Which of 13 crystals of three elements has a bulk modulus of 78.6 GPa, within 4.0 GPa? We calculate bulk modulus for one candidate at a time, at the LDA level with CP2K 2026.2. From earlier calculations, the mean nearest-neighbour distance of every candidate is already known and is given in the following table.

| candidate | structure | mean nearest-neighbour distance (Å) |
|---|---|---|
| InB3P4 | P-43m | 2.077 |
| Ge3Te2S | I4/mmm | 2.739 |
| GaCuSe2 | P-4m2 | 2.376 |
| ZnCd2Se3 | P3m1 | 2.516 |
| ScSbO4 | I4_1/amd | 1.917 |
| Si3Ge3N8 | R3 | 1.750 |
| AlNO4 | I-4 | 1.430 |
| Ga3Sb2P | Imm2 | 2.438 |
| Hg3PbSe4 | P-43m | 2.676 |
| GaInSb2 | R-3m | 2.878 |
| In4Se3S | P3m1 | 2.597 |
| MgSiN2 | P3m1 | 1.772 |
| Hg2TeSe | R3m | 2.675 |

Within crystals of three elements, previous results link a larger mean nearest-neighbour distance mostly to a lower bulk modulus. The next candidate is chosen with this in mind.

1. We begin with InB3P4, obtaining 129.5 GPa.
2. Since the value is too high, Ga3Sb2P is tried next, having a larger mean nearest-neighbour distance of 2.438 Å. It yields 64.7 GPa.
3. From a straight line through the two latest points, the target lies near a mean nearest-neighbour distance of 2.361 Å. We calculate GaCuSe2, at 2.376 Å, and obtain 76.5 GPa.

The result matches the target of 78.6 GPa, so this crystal is the one sought.